Goal for TlBiSe2 (R-3m): find the pressure at which its mean nearest-neighbour distance reaches 2.9494 Å, within 0.0050 Å. We calculate this with r2SCAN in VASP. The available settings are limited to 0, 1.5, 3 and 6 GPa, and the answer must be sought among these.

The first run, at 0 GPa, gives 3.0467 Å.

With the value too high and knowing that pressure usually brings the atoms closer together, we step over to 1.5 GPa. That run gives 3.0182 Å.

The linear estimate says about 5.1 GPa. We ran the nearest available setting, 6 GPa, and got 2.9527 Å.

This falls within the tolerance of the target, and the search ends after three runs.

Here are all the runs from above, in the order they were made:

```
pressure (GPa)  mean nearest-neighbour distance (Å)
0                                            3.0467
1.5                                          3.0182
6                                            2.9527
```